## Crystals of space group P6_3/mmc screened for a target mean nearest-neighbour distance

Here the question is which of 10 crystals of space group P6_3/mmc reaches a mean nearest-neighbour distance of 2.18 Å within 0.05 Å, answered by calculating one candidate at a time with r2SCAN in VASP 6.6.1.

The table that follows gives the mean atomic mass of each candidate, known in advance.

| candidate | mean atomic mass (u) |
|---|---|
| SnCN2 | 39.7 |
| HfV4C3 | 52.3 |
| Hf2CS | 100.3 |
| AlAgO2 | 41.7 |
| Ru2B3 | 46.9 |
| Li2CO3 | 12.3 |
| PbSe | 143.1 |
| Na2CO3 | 17.7 |
| K2CO3 | 23.0 |
| CsVI3 | 112.9 |

In earlier results for crystals of space group P6_3/mmc, a higher mean atomic mass usually came with a larger mean nearest-neighbour distance. Candidates were selected with this in mind.

To begin, Na2CO3 is taken, giving a mean nearest-neighbour distance of 1.68 Å. Since the value is below the target, the next choice is HfV4C3, whose mean atomic mass is higher at 52.3 u. The result is 2.15 Å. This matches 2.18 Å within the tolerance, and the search ends with this crystal.